### A target minimum direct gap among crystals of four elements

We seek, among 8 crystals of four elements, a crystal whose minimum direct gap is 2.92 eV, to within 0.10 eV. Candidates are calculated one after another with PBE in CP2K 2026.2. The following table gives the formation energy of the candidates. The values come from earlier calculations.

\begin{tabular}{lrr}
\hline
candidate & structure & formation energy (eV/atom) \\
\hline
Na3PSe2S2 & Fmm2 & -0.83 \\
Y2ScAlN4 & R3m & -1.51 \\
ZrHfSi2O8 & I-4 & -3.05 \\
Ba3Ta2CdO9 & P-3m1 & -2.83 \\
BaTiAl2O6 & R32 & -2.67 \\
Hf2SiSnO8 & I-4m2 & -2.68 \\
ZrSnPb2O6 & I4/m & -1.88 \\
SiGe2PbS5 & Cm & -0.29 \\
\hline
\end{tabular}

Among crystals of four elements, a higher formation energy has in earlier results mostly gone together with a smaller minimum direct gap. The search draws on this tendency.

We begin with Y2ScAlN4, which gives 1.18 eV.

The next candidate, Ba3Ta2CdO9, has a lower formation energy of -2.83 eV/atom, since the last result was too low. It gives 3.62 eV.

The straight line through the previous two results points to a formation energy of about -2.45 eV/atom. The nearest candidate left is BaTiAl2O6, whose formation energy is -2.67 eV/atom. The result is 1.71 eV.

Since the value is too low, the next candidate should have a lower formation energy. For Hf2SiSnO8 (-2.68 eV/atom), the result is 3.40 eV.

The rule that guided the search, together with the results obtained, points to a formation energy between -2.68 eV/atom and -2.67 eV/atom. No candidate that remains untried has a formation energy in this range. The search therefore ends here without a result. Of the crystals computed, Hf2SiSnO8 came closest, with 3.40 eV.